We look for a crystal among 14 point defects in crystals that contain palladium whose change in volume per atom is 1.937 %, to within 0.100 %. Each candidate is calculated separately with CHGNet 0.3.0, using the chgnet package.

For each candidate, the distance to the site's neighbours is known from previous calculations, as listed here.

| candidate | crystal structure | defect | mean distance to neighbours (Å) |
|---|---|---|---|
| LiMgPdSn | F-43m | 25% In | 2.8428 |
| PdPt3Si2Ge2 | Pm | 12.5% Al | 2.7518 |
| CuPd | CsCl type | 12.5% Pt | 2.6848 |
| TiNbPd2Si2 | Pmn2_1 | 12.5% As | 2.6383 |
| Ni3Pd | Cu3Au type | 16.7% Au | 2.6485 |
| CaPd2Ge2 | I4/mmm | 25% Ga | 2.5486 |
| PdIr2W | P-6m2 | Ag-doped, +0.75% biaxial strain in the (0001) plane, cell of 36 atoms | 2.8095 |
| HfPdSi | Pnma | 12.5% As | 2.7107 |
| PdSe2 | Pa-3 | Ir-doped, cell of 24 atoms | 2.5267 |
| Fe2NiPd | P4/mmm | 25% Co | 2.6062 |
| PdPt3 | Cu3Au type | 11.1% Cd | 2.8494 |
| NiPdSi2 | Pmm2 | 6.25% C | 2.5923 |
| SrPdAs | P6_3/mmc | Co-doped, cell of 24 atoms | 2.3584 |
| LaPd2Ge2 | Fmmm | 10% Al, +1.6% biaxial strain in the (110) plane | 2.5129 |

Previous results for point defects in crystals that contain palladium suggest a rule we can use here: a larger distance to the site's neighbours mostly comes with a larger change in volume per atom. We pick candidates accordingly.

Run 1: Ir-doped PdSe2, which gives -0.932 %. The result is below the target. We therefore choose a candidate with a larger distance to the site's neighbours, namely CuPd with 12.5% Pt (2.6848 Å), and obtain 1.964 %. This crystal is therefore the one we were looking for, and the search ends after two runs.